Finding the biaxial strain in the (0001) plane that gives GaSe (R3m) a target minimum direct gap

Runs with HSE06@PBE in GPAW 26.7.0 are used to find the biaxial strain in the (0001) plane at which the minimum direct gap of GaSe (R3m) equals 2.258 eV within 0.080 eV. The geometries come from an earlier relaxation with PBE+D3(BJ). Calculations are available only at the following settings: -3, -1.5, 0 and +3 %.

The search begins at 0 %, with a result of 1.399 eV. This is too low, and one run does not show which way to go. A second run at +3 % gives 0.700 eV.

The linear estimate from the last two runs is about −3.7 %. We take −3 %, the nearest setting available, and obtain 2.288 eV. The search is complete, since the result now meets the target of 2.258 eV within the tolerance. It used three runs.